The question here is at which biaxial strain in the (111) plane the volume per atom of Si3N4 (I-43d) reaches 9.803 Å³, within 0.040 Å³. Calculations with PET-OMAD-S in UPET answer it. Keep in mind that we can only run the calculations at -2.4, -1.2, 0, +1.2 and +2.4 %, so the answer has to be one of those settings.

Starting at 0 %, the value is 9.621 Å³. The current result is too low, and stretching a crystal usually gives it more volume. Putting those two together, the next setting to try was +2.4 %. It gave 9.986 Å³.

A straight line through the last two runs reaches the target at about +1.2 %. The nearest setting available is +1.2 %, which gives 9.800 Å³. This is close enough to the target of 9.803 Å³, and the search ends after three runs.